At what pressure does the volume per atom of Ni2SbAs (P-6m2) reach 15.9 Å³, to within 0.1 Å³? Calculations with SevenNet-l3i5 in SevenNet answer the question. Only certain settings are open to the calculations here, namely 0, 2, 4, 6 and 8 GPa.

We begin at 0 GPa, which yields 16.1 Å³. At this point the value is too high. It is well established that pressure lowers the volume per atom, so 4 GPa is the sensible next step. It gives 15.6 Å³. If the last two results are joined by a straight line, the target lies at about 1.6 GPa. The nearest setting available, 2 GPa, gives 15.9 Å³. That lies within the tolerance, and no further runs are needed.

For reference, all the runs are gathered in the table that follows, in the order they were made.

| pressure (GPa) | volume per atom (Å³) |
|---|---|
| 0 | 16.1 |
| 4 | 15.6 |
| 2 | 15.9 |